Screening crystals of space group Pbcn by volume per atom

We ask which of 10 crystals of space group Pbcn has a volume per atom of 11.9 Å³, within 0.8 Å³. We compute the volume per atom for one candidate at a time with r2SCAN+D3(BJ) in the unnamed code. The following table gives the known mean atomic mass for all candidates.

```
candidate  mean atomic mass (u)
NbAlO4                    30.65
Ga2O3                     37.49
LaSbO4                    54.11
Se2C                      56.65
CS2                       25.38
Te2C                      89.07
SnO2                      50.24
Y2O3                      45.16
GeO2                      34.88
In2O3                     55.53
```

Among crystals of space group Pbcn, those with a higher mean atomic mass mostly have a larger volume per atom, according to earlier results. The search uses this trend.

We compute LaSbO4 first and obtain 15.0 Å³.

The value lies above the target, so we move to a lower mean atomic mass. SnO2 has 50.24 u and gives 11.8 Å³.

This crystal is therefore the one sought, and the search ends.